We look for the biaxial strain in the (010) plane that brings the mean nearest-neighbour distance of GaIn3Ag3Au (Amm2) to 2.8931 Å, with a tolerance of 0.0010 Å, using PBE calculations in VASP 6.6.1. The runs are restricted to -3, -2, -1 and 0 %, and no other settings can be used.

The first run, at 0 %, gives 2.9227 Å. At this stage the value is too high. We know that stretching a crystal usually moves its atoms apart, so we move to -1 % and obtain 2.9142 Å. From a straight line through the two most recent points, the target lies near -3.5 %. At -3 %, the nearest available setting, the result is 2.8938 Å. As this falls within the tolerance, we stop the search, having made three runs in total.